**Choosing from crystals of space group P4/nmm by density**

I looked for a crystal among 14 crystals of space group P4/nmm with a density of 15.02 g/cm³ within 0.50 g/cm³, calculating one candidate at a time with PBEsol in VASP 6.6.1.

Below is the mean atomic mass of each candidate, which is already known.

```
candidate   mean atomic mass (u)
CaHF                        20.0
AlAgSi                      54.3
LaCrAsO                     70.5
Ti2Pd                       67.4
CaGeBC                      33.9
AgAu                       152.4
TaWN                       126.3
ScHfSb                     115.1
ScHfSn                     114.1
Cd2TeSe                    107.8
CsKAgSbCl6                  61.4
FeNi                        57.3
FeCo                        57.4
RbKO                        46.9
```

In earlier results for crystals of space group P4/nmm, the density was mostly higher where the mean atomic mass was higher. I took this as the guide for the search.

I started with Cd2TeSe. Its density comes out as 7.21 g/cm³. Too low. I moved to a higher mean atomic mass with AgAu (152.4 u), which gives 15.08 g/cm³. This is the crystal in question. The search is finished after two runs.